Locating the strain along [0001] under uniaxial stress that sets the uniaxial stress of Si2Ge3Sn (P3m1)

Calculations with SevenNet-l3i5 in SevenNet were used to find the strain along [0001] under uniaxial stress at which Si2Ge3Sn (P3m1) has a uniaxial stress of -0.863 GPa, within 0.090 GPa. Runs can be performed at -1, -0.5, +0.5 and +1 %, and at no other setting.

A first calculation at +0.5 % yielded 0.421 GPa.

So far the result is too high. It is known that more stretching needs more tensile stress. The search therefore moves to -1 %. There the value is -0.877 GPa.

With -0.877 GPa at -1 %, the target was reached.

Interpolating between the runs, exactly -0.863 GPa would be reached at about -0.984 %.